Which of 13 gallium-doped crystals that contain nitrogen has a change in volume per atom of 0.957 %, within 0.100 %? We calculate the change in volume per atom for one candidate at a time, using PBEsol in the unnamed plane-wave code.

For every candidate, the distance to the site's neighbours is already known from earlier calculations. Here they are.

\begin{tabular}{lrrr}
\hline
candidate & crystal structure & defect & mean distance to neighbours (Å) \\
\hline
Mg2InSbN4 & Pmn2\_1 & Ga-doped, cell of 64 atoms & 1.98 \\
ZnSiN2 & I-42d & Ga-doped, cell of 40 atoms & 1.99 \\
CuBC4N4 & P-43m & Ga-doped, cell of 40 atoms & 1.87 \\
Si3N4 & P31c & Ga-doped, cell of 28 atoms & 1.88 \\
Si2Ge3SnN8 & Pm & Ga-doped, cell of 42 atoms & 1.94 \\
ZnCN2 & I-42d & Ga-doped, cell of 48 atoms & 2.08 \\
Al6C3N2 & R-3m & Ga-doped, cell of 44 atoms & 1.93 \\
MnSiN2 & Pna2\_1 & Ga-doped, cell of 32 atoms & 1.92 \\
Si5GeN8 & I-4 & Ga-doped, cell of 56 atoms & 1.92 \\
BN & wurtzite & Ga-doped, cell of 72 atoms & 1.79 \\
Sc3InN & Pm-3m & Ga-doped, cell of 35 atoms & 3.08 \\
Ti2AlN & P6\_3/mmc & Ga-doped, cell of 32 atoms & 2.88 \\
MgGeN2 & Pna2\_1 & Ga-doped, cell of 32 atoms & 1.93 \\
\hline
\end{tabular}

In earlier results for gallium-doped crystals that contain nitrogen, crystals with a larger distance to the site's neighbours mostly show a smaller change in volume per atom. The choice of candidate follows this trend.

1. The first candidate is Ga-doped Si3N4, which gives 2.133 %.
2. Too high. To bring the value down, we move to a larger distance to the site's neighbours. The next candidate is Ga-doped ZnCN2 with 2.08 Å, and it gives -0.292 %.
3. Following the straight line through the last two results leads to a distance to the site's neighbours near 1.98 Å. The best match left is Ga-doped Mg2InSbN4, at 1.98 Å. Its value is 0.058 %.
4. Too low. To bring the value up, we move to a smaller distance to the site's neighbours. The next candidate is Ga-doped MnSiN2 with 1.92 Å, and it gives 0.909 %.

That is close enough to 0.957 %, and the search ends with this crystal.